To see at which pressure KBe2BO3F2 (R32) attains a band gap of 11.29 eV, within 0.10 eV, we run a sequence of calculations with G0W0@PBE in VASP. The crystal structures were relaxed beforehand with PBEsol. We should keep in mind that runs can only be made at the following settings: 0, 5, 10, 15 and 20 GPa.

The first run, at 0 GPa, gives 9.27 eV. The first run used a setting at one end of the available range, and its value came out too low. Only settings on one side remain, so the next run uses 10 GPa. It gives 11.31 eV.

That lies within the tolerance of the target, so the search ends here. An interpolation between the runs places exactly 11.29 eV at roughly 9.90 GPa.